What we want is the biaxial strain in the (10-10) plane at which CuCSN (R3m) has a minimum direct gap of 3.199 eV, give or take 0.020 eV. To find it, we run LMBJ calculations in VASP. For the structures, we used ones already relaxed with HSE06, a separate method from the one used here. Here the choice is fixed in advance: a run is possible at -3, -2, -1 and 0 % and at no other setting.

Our first run is at 0 %, and it returns 3.539 eV.

Look at where we started: an end of the range, and the value was already too high. Only one direction is left, so we go to -1 %, which gives 3.435 eV.

If the change were linear, the target would be at about -3.3 %. Nearest to that is -3 %, and the run there gives 3.209 eV.

That is within the tolerance, so we stop.

Here are all the runs from above, listed in the order they were done.

| strain (%) | minimum direct gap (eV) |
|---|---|
| 0 | 3.539 |
| -1 | 3.435 |
| -3 | 3.209 |